### Selection among crystals of space group R-3m by formation energy

To find a crystal with a formation energy of -0.3444 eV/atom (tolerance 0.0600 eV/atom) among 12 crystals of space group R-3m, we calculated candidates individually with SevenNet-l3i5 in SevenNet.

The mean atomic mass of each candidate is already known and listed below.

| candidate | mean atomic mass (u) |
|---|---|
| Ca2BrN | 43.52 |
| BaNiSe2 | 88.49 |
| ScInN2 | 46.95 |
| InAgS2 | 71.70 |
| Sn2TeSe | 111.00 |
| AuPd | 151.69 |
| Li4Zn2SnPb | 60.55 |
| Y2ScInN4 | 49.20 |
| Co3Ru4 | 83.01 |
| Cu3Ru2 | 78.56 |
| LiAlTe2 | 72.28 |
| Zr2Hf2C3N | 73.68 |

Guided by earlier results for crystals of space group R-3m, candidates were chosen on the basis that a higher mean atomic mass mostly goes with a higher formation energy among them.

For Ca2BrN, the first candidate, the calculated formation energy is -1.4691 eV/atom. With the value below the target, we turned to BaNiSe2, whose mean atomic mass is higher at 88.49 u, giving -0.7923 eV/atom. Assuming a linear relation between the last two points, the target corresponds to a mean atomic mass of roughly 118.25 u. Among the candidates left, Sn2TeSe is closest at 111.00 u, and it yields -0.3604 eV/atom. No other candidates were needed, because this crystal meets the target of -0.3444 eV/atom within the tolerance.